### Identification of a crystal of prescribed Young's modulus among crystals of space group P-6m2 that contain nickel

Among 11 crystals of space group P-6m2 that contain nickel, a crystal with a Young's modulus of 151.6 GPa (tolerance 3.0 GPa) is sought. Candidates are calculated one after the other with EAM using LAMMPS. The volume per atom of each candidate is known from earlier calculations and is listed in the following table.

| candidate | volume per atom (Å³) |
|---|---|
| CoNi2Pd | 12.149 |
| NiAg3 | 15.898 |
| Fe9Ni | 11.791 |
| Co6NiPt | 11.351 |
| FeCo2Ni | 11.149 |
| Ni2Pd | 12.536 |
| Ni5Pd | 11.761 |
| Fe2CoNi | 11.276 |
| CoNi4Pd5 | 13.253 |
| NiCu6Pt | 11.659 |
| Ni3Pd | 12.141 |

The choice is guided by earlier results for crystals of space group P-6m2 that contain nickel, in which the Young's modulus is mostly lower where the volume per atom is larger.

A first calculation is made for Fe9Ni, giving 78.8 GPa.

The value falls short of the target. Next, FeCo2Ni is chosen for its smaller volume per atom (11.149 Å³), and 152.6 GPa is obtained.

The crystal looked for is thus identified, its result matching the target of 151.6 GPa.